# Adjustment of biaxial strain in the (001) plane to a target volume per atom in HfMoS4 (Pm)

The target is a volume per atom of 18.187 Å³ for HfMoS4 (Pm), with a tolerance of 0.060 Å³. The biaxial strain in the (001) plane is varied between runs, each calculated with PBE+D3(BJ) in VASP 6.6.1. At settings other than -2, -1, 0, +1 and +2 %, no runs could be done.

The search begins at 0 %, where the result is 18.740 Å³. It is known that stretching a crystal usually gives it more volume. With the current value too high, the search therefore moves to −2 %, where the result is 18.187 Å³. This lies within the tolerance, and the search ends after two runs.